# Search over biaxial strain in the (001) plane for a given maximum zone-centre phonon frequency without LO shift of NaYAsBr (P4/mmm)

The question addressed here is at which biaxial strain in the (001) plane the maximum zone-centre phonon frequency without LO shift of NaYAsBr (P4/mmm) comes to 190 cm⁻¹, allowing a deviation of 2 cm⁻¹. Calculations with PBEsol, run in GPAW, are used to answer it. Calculations in this data set can be run only at -3, -2, -1 and 0 %, and no intermediate settings are available.

Starting at -3 %, the value obtained is 226 cm⁻¹.

The search began at one end of the settings, where the result turned out too high. Only one direction was left open after that, and the following run, at -1 %, gave 201 cm⁻¹.

A straight line through the last two runs reaches the target at about -0.1 %. The nearest available setting is 0 %, and the run there gives 189 cm⁻¹.

With this the search was complete, since the result is within the tolerance.